On the pressure at which Ca2ZrTiO6 (P4/mmm) attains a set lattice parameter a

For Ca2ZrTiO6 (P4/mmm), the pressure is varied until the lattice parameter a equals 4.040 Å within 0.005 Å. All runs use SevenNet-l3i5 in SevenNet. Calculations are possible at 0, 3, 6 and 9 GPa and at no other setting.

The search begins at 0 GPa, which gives 4.049 Å.

So far the result is too high. It is known that pressure usually shortens the lattice parameters. The next setting was therefore 3 GPa, which gave 4.025 Å. No available setting satisfies the tolerance. 0 GPa and 3 GPa are neighbours whose results enclose 4.040 Å, but neither is close enough. 0 GPa is the closest, with 4.049 Å. Linear interpolation between them gives about 1.1 GPa.